### Setting the transverse strain of Ba2TiSnO6 (P4/mmm) by adjusting the strain along [001] under uniaxial stress

Using VASP at the PBE level, I search for the strain along [001] under uniaxial stress that brings the transverse strain of Ba2TiSnO6 (P4/mmm) to 0.623 %, with a tolerance of 0.060 %. For this question I was limited to -2.4, -1.2, +1.2 and +2.4 %.

The initial run at -1.2 % gives a value of 0.308 %. At this point my result was too low. It is known that a crystal that is stretched in one direction usually shrinks across it, so the next setting I chose was -2.4 %, and it yielded 0.631 %.

The result agrees with 0.623 % within the tolerance, which concluded the search. In total I made two runs. By interpolation between the runs, a value of exactly 0.623 % corresponds to roughly -2.37 %.